The aim is to find the share of Al replaced by Pb that brings the lattice parameter c of AlAs (wurtzite) to 7.17 Å within 0.03 Å, using MACE-MPA-0 calculations performed in MACE. The available runs are restricted to the settings 0, 5.56, 12.5 and 25 %.

A first calculation at 5.56 % gives 6.68 Å. As the value is too low and its dependence on the setting is not yet known, the next run is placed at 25 %. It gives 7.17 Å. The value is within the tolerance of the target, so the search stops here, after two runs in total.